## Screening films with (101) faces by work function

I have 9 films with (101) faces to choose from and want one with a work function of 4.972 eV, within 0.030 eV. The work function is calculated with PBE in Quantum ESPRESSO 7.5, candidate by candidate.

Earlier calculations give the mean nearest-neighbour distance of each candidate, listed in the table below.

```
candidate,crystal structure,film,mean nearest-neighbour distance (Å)
CuRh2(101),I4/mcm,3.7 Å,2.508
KFe2As2(101),I4/mmm,3.6 Å,2.543
WMo2N3(101),–,"8 Å, W at the surface",1.965
WSi2(101),I4/mmm,14.9 Å,2.583
BaRu2As2(101),I4/mmm,11.9 Å,2.623
MoGe2(101),I4/mmm,6.2 Å,2.650
Pt2Si(101),I4/mmm,9.9 Å,2.418
Hf2Ga(101),I4/mcm,6.2 Å,2.771
Al2Cu(101),I4/mcm,3.8 Å,2.485
```

I choose the next candidate using a trend from earlier results: in films with (101) faces, a larger mean nearest-neighbour distance mostly comes with a smaller work function. First I calculate Hf2Ga(101), which gives 3.780 eV. The value falls short of the target, so I move to WMo2N3(101), whose mean nearest-neighbour distance of 1.965 Å is smaller. The calculation gives 4.981 eV. This is the crystal I was looking for, so the search ends here.